**Search among crystals that contain silicon for a crystal with a given minimum direct gap**

Among 9 crystals that contain silicon, a crystal with a minimum direct gap of 3.689 eV, within 0.100 eV, was sought. Candidates were calculated one after another using optB88-vdW in CP2K.

For each candidate, formation energy was available from earlier calculations and is shown here.

```
candidate   structure  formation energy (eV/atom)
SiSn             R-3m                        0.26
SiGeSnN4           Cm                       -0.13
Zn2SiGeAs4        I-4                       -0.17
Si3Ge2C5         P3m1                        0.03
Mg3ZnSi4N8         P1                       -1.26
Si2GeN4        P2_1/m                       -0.83
Si7Ge           P-43m                        0.01
Si2Ge3Sn         Imm2                        0.06
HfSiC2            R3m                       -0.16
```

In earlier results for crystals that contain silicon, a smaller minimum direct gap was mostly found where the formation energy was higher. This trend guided the search.

HfSiC2 was calculated first and gave 1.319 eV.

The result was below the target, so the next candidate had a lower formation energy. This was Si2GeN4 (-0.83 eV/atom), which gave 3.656 eV.

This crystal was within the tolerance of the target, and the search ended after two runs.